We want to find, among 10 crystals of space group R3m, a crystal whose minimum direct gap is 0.752 eV, allowing 0.070 eV. The minimum direct gap is calculated for one candidate after another with r2SCAN in GPAW. The mean atomic mass is already known for each candidate, as listed below.

\begin{tabular}{lr}
\hline
candidate & mean atomic mass (u) \\
\hline
BeHgS2 & 68.4 \\
MgHgSe2 & 95.7 \\
ZnInAsTe & 95.7 \\
CsAlBr2Cl2 & 65.1 \\
ZnHgTeSe & 118.1 \\
NbCu3Te3Se & 93.2 \\
Na2Li2SeS & 28.5 \\
RbS3Br & 52.3 \\
AgSbS2 & 73.4 \\
GeTe & 100.1 \\
\hline
\end{tabular}

In earlier results for crystals of space group R3m, the mean atomic mass and the minimum direct gap mostly move in opposite directions: a higher mean atomic mass tends to come with a smaller minimum direct gap. This informs which candidate we take.

The search begins with NbCu3Te3Se, whose minimum direct gap turns out to be 1.647 eV. Too high. The next candidate, ZnHgTeSe, has a higher mean atomic mass of 118.1 u and gives 0.207 eV. From a linear estimate based on the last two results, the target lies at a mean atomic mass of about 108.7 u. The nearest remaining candidate, GeTe with 100.1 u, gives 0.814 eV. At 0.814 eV, GeTe lies within the tolerance, so the search ends after three runs.